Selection by effective electron mass among crystals of space group P-3m1

Among 11 crystals of space group P-3m1, a crystal with an effective electron mass of 0.17 mₑ is sought, within a tolerance of 0.02 mₑ. Each candidate is calculated in turn, with LDA (VWN) in FLEUR. The crystal structures were relaxed beforehand with rev-vdW-DF2.

The minimum direct gap of each candidate is known from earlier calculations and is listed below.

| candidate | minimum direct gap (eV) |
|---|---|
| Sc2Ge2S5 | 0.86 |
| HfSnS4 | 1.45 |
| Ca2Bi2Se5 | 0.70 |
| Sc2Ge2O5 | 1.00 |
| Ba2Bi2Se5 | 0.41 |
| Sc4GeTe7 | 0.96 |
| Lu2Ge2O5 | 0.83 |
| Sc2Ge2Se5 | 0.72 |
| Sr2Bi2Se5 | 0.53 |
| WMoO4 | 1.21 |
| Sc2Ge2Te5 | 0.80 |

In earlier work on crystals of space group P-3m1, crystals with a larger minimum direct gap have mostly shown a larger effective electron mass. The next candidate is chosen with this in mind.

The first calculation, for Sc2Ge2Te5, yielded 0.49 mₑ.

The value lies above the target. The next calculation was for Sr2Bi2Se5, which has a smaller minimum direct gap (0.53 eV), and the result was 0.18 mₑ.

This identifies the crystal in question, and no further candidates were examined.